The question: at which strain along [0001] under uniaxial stress does the volume per atom of Li (hcp) reach 20.715 Å³, within 0.030 Å³? We answer it with r2SCAN calculations in the unnamed code. The available settings are -3, -1.5, 0, +1.5 and +3 %. No other values can be run.

The first run is at 0 %. It gives 21.006 Å³.

The current result is too high. We know that stretching a crystal usually gives it more volume. So we move to -1.5 %. The result there is 20.811 Å³.

The last step went the right way, but not far enough. So we go further, to -3 %. This gives 20.727 Å³.

Close enough. The search stops after three runs.